## Searching crystals that contain aluminium for a given effective hole mass

Task: among 12 crystals that contain aluminium, find one with an effective hole mass of 0.355 mₑ, within 0.020 mₑ. The effective hole mass is calculated one candidate at a time with PBEsol in VASP 6.6.1. For each candidate, earlier calculations have already given the band gap:

| candidate | structure | band gap (eV) |
|---|---|---|
| AlHO2 | Pa-3 | 5.43 |
| Al2Ga3P5 | Imm2 | 1.48 |
| AlGa2N3 | Cc | 2.47 |
| Al8As7P | P3m1 | 1.60 |
| Al3GaSb3As | Cm | 0.38 |
| GaAlSb2 | Pm | 0.39 |
| YSc2AlGaN5 | Cm | 0.82 |
| ZnAl4As4S | R3m | 1.28 |
| Al6SbAs4P | C222 | 1.08 |
| Al6Sb5As | Pm | 0.67 |
| Al5In2Sb3AsP3 | Cm | 0.56 |
| GaAl3As4 | Cc | 1.30 |

For crystals that contain aluminium, a larger band gap has mostly come with a larger effective hole mass in earlier results, and the choice uses this.

1. To begin, Al6Sb5As was calculated. It gives 0.174 mₑ.
2. Below target, so Al8As7P is chosen for its larger band gap of 1.60 eV. It yields 0.298 mₑ.
3. Linear estimate from the last two results: a band gap near 2.03 eV. Of the remaining candidates, AlGa2N3, at 2.47 eV, comes nearest. Result: 0.476 mₑ.

The search ends without a match. Judging by the results so far and the rule behind the search, the wanted crystal should have a band gap between 1.60 eV and 2.47 eV. None of the untried candidates falls in that range. The closest result was that of Al8As7P, at 0.298 mₑ.